For SrSbP (P4/nmm), the biaxial strain in the (001) plane is sought at which the density equals 4.443 g/cm³ within 0.010 g/cm³. All runs use PET-MAD-S 1.6 in UPET 0.3.1. Calculations are available only at the following settings: 0, +0.8, +1.6 and +2.4 %.

At 0 %, the starting point, the result is 4.598 g/cm³. Given that stretching a crystal usually lowers its density, and that the present result is too high, the search continues with +0.8 %. The value there is 4.535 g/cm³. The last two runs, joined by a straight line, point to roughly +1.97 %. +1.6 % is the closest setting available and yields 4.472 g/cm³. Moving further in the same direction, to +2.4 %, gives 4.410 g/cm³. Settings +1.6 % and +2.4 % sit next to each other, and their results enclose 4.443 g/cm³ without either falling within the tolerance. Closest is +1.6 %, giving 4.472 g/cm³. A linear estimate puts the target at about +1.97 %.